Finding the share of Mg replaced by Zn that gives Mg2SeS (I-42d) a target lattice parameter c

At which share of Mg replaced by Zn does the lattice parameter c of Mg2SeS (I-42d) come to 11.4122 Å, within 0.0300 Å? We answer this with PET-OMAD-S calculations in UPET. Runs are available at 0, 25, 50, 75 and 100 % and at no other setting.

Our first run uses 100 % and returns 10.9764 Å. Because the first run sits at an extreme setting and falls short of the target, every remaining candidate lies on one side of it. The next run uses 75 % and yields 11.1129 Å.

A straight line through the two latest points meets the target near 20 %. At 25 %, the closest available setting, we obtain 11.4076 Å. The result lies within the tolerance, which ends the search after three runs.